On the biaxial strain in the (001) plane needed for a given mean nearest-neighbour distance in ZrH (P4_2/mmc)

For ZrH (P4_2/mmc), the aim is a mean nearest-neighbour distance of 2.055 Å, within 0.001 Å, and the biaxial strain in the (001) plane needed for it is sought through calculations with r2SCAN in VASP 6.6.1. Runs could be performed at -0.8, 0, +0.8 and +1.6 % and at no other settings.

Starting at 0 %, the value obtained is 2.045 Å.
Here the value was too low, and stretching a crystal usually moves its atoms apart. The next setting chosen on that basis was +0.8 %, giving 2.050 Å.
Drawing a straight line through the last two results puts the target near +1.60 %, so the next run is at +1.6 %, the closest setting available. It gives 2.055 Å.
Since this is within the tolerance of the target value, the search was complete after three runs.